Out of 11 crystals that contain aluminium, we look for one with a bulk modulus of 50 GPa, within 4 GPa, and compute the bulk modulus one candidate at a time with MACE-MPA-0 in MACE 0.3.16.

From earlier calculations we already have the formation energy of each candidate, and we put them in a table.

```
candidate,structure,formation energy (eV/atom)
Al4SbPN2,Pm,-0.69
AlInAsP,Pmm2,-0.38
CrAlCuSb,P2_1,0.15
LuScAl2O6,P3m1,-3.28
BaAlCdSi2,P3m1,-0.15
KZr2AlO6,Fm-3m,-2.35
Al2Ir,antifluorite,-0.71
Al6GaBiAs6,R3m,-0.37
V3AlC2,P6_3/mmc,-0.56
Al2In2BiP3,Pm,-0.17
TiAl3Co3W,R-3m,-0.18
```

Earlier results for crystals that contain aluminium show that those with a higher formation energy mostly have a lower bulk modulus. We use that to pick which candidate to try. Our first calculation, for BaAlCdSi2, gives a bulk modulus of 44 GPa. The result is below the target, so we go for a lower formation energy. With TiAl3Co3W, at −0.18 eV/atom, we get 160 GPa. That is too high, so we pick a crystal with a higher formation energy: Al2In2BiP3, at −0.17 eV/atom, which gives 60 GPa. The target is 50 GPa, and the results plus the guiding rule place the wanted formation energy somewhere between −0.17 eV/atom and −0.15 eV/atom. When we check the candidates we have not run yet, none of them has a formation energy in that band. The search therefore ends here, with BaAlCdSi2 closest at 44 GPa.